Which of 11 films with (100) faces that contain oxygen has an ionisation energy of 3.8 eV within 0.2 eV? To answer this, candidates were calculated one after another using WC as implemented in Quantum ESPRESSO 7.5. All calculations used structures that had been relaxed beforehand with PBEsol.

The table below gives the band gap of each candidate, taken from earlier calculations.

```
candidate          crystal structure                     film  band gap (eV)
HfTiO4(100)                     C2/m                   12.1 Å            3.1
LaZnSbO(100)                       –   8 Å, Sb at the surface            0.5
SrHfO3(100)                   I4/mcm                   11.4 Å            4.0
La2Si3N4O3(100)              P-42_1m                    7.8 Å            1.7
KIO3(100)                     P2_1/m                    8.3 Å            3.5
La2Zn2SbPO2(100)                   –    8 Å, P at the surface            0.6
TiO2(100)                       Pbcn                   11.3 Å            2.5
La2Zn2BiSbO2(100)                  –   8 Å, Bi at the surface            0.2
ZrTiO4(100)                     C2/m                   12.1 Å            3.1
Y3P3Se2O10(100)                    –  10 Å, Se at the surface            1.9
YPO4(100)                          –   10 Å, O at the surface            5.0
```

The choice of the next candidate draws on earlier results for films with (100) faces that contain oxygen, in which a larger band gap was mostly accompanied by a higher ionisation energy.

The calculation for Y3P3Se2O10(100), the first candidate, gives 4.6 eV.

Being above the target, this result points to a smaller band gap. La2Si3N4O3(100), with 1.7 eV, was therefore calculated next and gives 3.9 eV.

This crystal is therefore the one sought, and the search ends here.